Target: a shortest interatomic distance of 2.63 Å, within 0.02 Å. Candidates: 10 crystals that contain cobalt. Method: PBEsol in the unnamed plane-wave code, one candidate per run. Each candidate's mean atomic mass is known in advance and listed below.

```
candidate                   mean atomic mass (u)
Co2N (Pnnm)                                43.96
CoPt (P4/mmm)                             127.01
CoPt3O6 (Cmmm)                             74.02
YCo2 (cubic Laves)                         68.92
CoPdO2 (R-3m)                              49.34
YCo3B2 (P6/mmm)                            47.89
MnCoSi (Pnma)                              47.32
NaCoBr3 (cubic perovskite)                 64.33
LaCo5 (P6/mmm)                             72.26
Co2C (Pnnm)                                43.29
```

Among crystals that contain cobalt, earlier results link a higher mean atomic mass to a larger shortest interatomic distance in most cases. The search uses this. The first candidate is CoPt3O6, with a shortest interatomic distance of 1.96 Å. This is too low, so the next candidate has a higher mean atomic mass: CoPt, at 127.01 u. It gives 2.62 Å. This crystal is the one sought, and the search ends.